## Screening of crystals that contain iridium by formation energy

Sought: a crystal among 12 crystals that contain iridium whose formation energy is -0.5910 eV/atom, within 0.0700 eV/atom. The formation energy is obtained with SevenNet-l3i5 in SevenNet 0.13.0, for one candidate at a time.

For each candidate, the mean nearest-neighbour distance had already been calculated. These values are collected in the table below.

| candidate | mean nearest-neighbour distance (Å) |
|---|---|
| Y4MgScIr2 (R-3m) | 3.060 |
| Al4NiCu2Ir (Pmm2) | 2.522 |
| Tl3IrF6 (Fm-3m) | 2.349 |
| CeAl2Ir2 (I4/mmm) | 2.627 |
| SrCaIr2O6 (Amm2) | 2.112 |
| Ta2IrW (Heusler) | 2.783 |
| Co2NiIrGe2 (P-4m2) | 2.372 |
| IrRu (P4/mmm) | 2.715 |
| PtIr3SiGe3 (Pm) | 2.480 |
| CuIr (NiAs type) | 2.667 |
| NiIr3 (Cu3Au type) | 2.681 |
| PdIr3Si2Ge2 (Pm) | 2.466 |

For crystals that contain iridium, earlier results indicate that the mean nearest-neighbour distance and the formation energy mostly rise together. Candidates were therefore chosen on this basis.

1. IrRu is calculated first. A formation energy of -0.0190 eV/atom is obtained.
2. Since the value is too high, a candidate with a smaller mean nearest-neighbour distance is chosen. PdIr3Si2Ge2 (2.466 Å) gives -0.5302 eV/atom.

The target of -0.5910 eV/atom is matched within the tolerance by this crystal, and the search was closed after two runs.